## A survey of films that contain aluminium for a target band gap

Among 9 films that contain aluminium, we seek one whose band gap is 1.230 eV within 0.080 eV, calculating candidates one by one with PBE in VASP.

For each candidate the mean nearest-neighbour distance has been computed before, and the results are set out here.

<table>
<tr><th>candidate</th><th>crystal structure</th><th>film</th><th>mean nearest-neighbour distance (Å)</th></tr>
<tr><td>Al3NiRhIr(110)</td><td>P4mm</td><td>8.4 Å</td><td>2.5189</td></tr>
<tr><td>LiAlO2(11-20)</td><td>R-3m</td><td>9.8 Å</td><td>1.9004</td></tr>
<tr><td>Sc3AlN4(11-20)</td><td>R-3m</td><td>7.8 Å</td><td>2.0812</td></tr>
<tr><td>CaAl2Si2(11-20)</td><td>P-3m1</td><td>6.2 Å</td><td>2.5917</td></tr>
<tr><td>AlGa4P5(100)</td><td>I-4</td><td>13.1 Å</td><td>2.3830</td></tr>
<tr><td>Al5As3P2(11-20)</td><td>R3m</td><td>4.0 Å</td><td>2.3551</td></tr>
<tr><td>InAlN2(11-20)</td><td>P3m1</td><td>6.7 Å</td><td>1.9148</td></tr>
<tr><td>Al3InCu2(110)</td><td>Fmm2</td><td>4.4 Å</td><td>2.5277</td></tr>
<tr><td>Al2SbAs(11-20)</td><td>R3m</td><td>10.6 Å</td><td>2.5225</td></tr>
</table>

In earlier results for films that contain aluminium, the mean nearest-neighbour distances and band gaps have mostly moved in opposite directions, a larger mean nearest-neighbour distance usually meaning a smaller band gap. The selection follows this pattern. The calculation for Al5As3P2(11-20), the first candidate, yields 2.072 eV. This is too high, so a crystal with a larger mean nearest-neighbour distance is taken next: Al3InCu2(110), whose mean nearest-neighbour distance is 2.5277 Å. It gives 0.000 eV. The two most recent results, taken as lying on a straight line, indicate a mean nearest-neighbour distance of approximately 2.4252 Å. AlGa4P5(100), with 2.3830 Å, is closest to this and yields 1.232 eV. This is the crystal that was looked for, and no further candidates need be examined.